We look for the volume per atom at which the pressure of In (bcc) reaches −1.2 GPa, within 0.4 GPa, using revPBE in the unnamed code. Only the settings 25.336, 26.488, 26.686, 27.639, 28.792, 29.943, 31.097 and 32.246 Å³ are available for runs.

The first run, at 25.336 Å³, gives 5.3 GPa. The value so far is too high. Since a smaller volume means a higher pressure, the next run uses 28.792 Å³, which gives −0.1 GPa. From a straight line through the two latest results, the target should lie near 29.50 Å³. The closest setting, 29.943 Å³, gives −1.1 GPa. That is close enough to the target of −1.2 GPa, and the search stops here.